Determination of the biaxial strain in the (100) plane yielding a specified minimum direct gap for Mg4ZnCdAs4 (Pm)

Calculations with HSE06@PBE in GPAW 26.7.0 were used to find the biaxial strain in the (100) plane at which Mg4ZnCdAs4 (Pm) attains a minimum direct gap of 1.089 eV, within 0.005 eV. The crystal structures had previously been relaxed with PBEsol. Results can be obtained at -1.5, -1, -0.5 and 0 %, and at no other settings.

A first run was made at 0 % and gave 1.137 eV. Since the first run, at the outermost setting, gave too high a value, only one direction was left open. Accordingly, -1 % was examined next, and 1.088 eV was obtained.

This result is within the tolerance, so the search was concluded. Between the runs, exactly 1.089 eV is reached by interpolation at about -0.980 %.